It was to be found which of 11 crystals that contain gallium reaches a band gap of 1.17 eV, within 0.08 eV. For this, the candidates were calculated one at a time with AM05, using Quantum ESPRESSO 7.5.

From earlier calculations, the following values of mean nearest-neighbour distance are available for the candidates:

```
candidate	structure	mean nearest-neighbour distance (Å)
GaP	wurtzite	2.354
GaAlN2	R3m	1.908
TiGaFeCo	F-43m	2.477
GaN	wurtzite	1.947
AlGaIn2Sb3As	Amm2	2.625
YGaN2	P3m1	2.022
InGaZnO4	R3m	1.986
GaB2P3	Imm2	2.028
GaInSbAs	R3m	2.553
GaInP2	P-4m2	2.420
Ga2Au	antifluorite	2.633
```

The candidates were chosen with the help of earlier results for crystals that contain gallium, in which a larger mean nearest-neighbour distance mostly goes together with a smaller band gap.

1. A value of 1.89 eV was obtained for GaN, the first candidate.
2. The result exceeded the target, and GaB2P3, whose mean nearest-neighbour distance was 2.028 Å, was chosen for its larger mean nearest-neighbour distance. It gave 0.36 eV.
3. A straight line through the last two results puts the target at a mean nearest-neighbour distance of about 1.985 Å. Of the candidates left, InGaZnO4 comes nearest (1.986 Å), and it gave 1.21 eV.

The target of 1.17 eV is met within the tolerance, so this crystal is the one that was sought.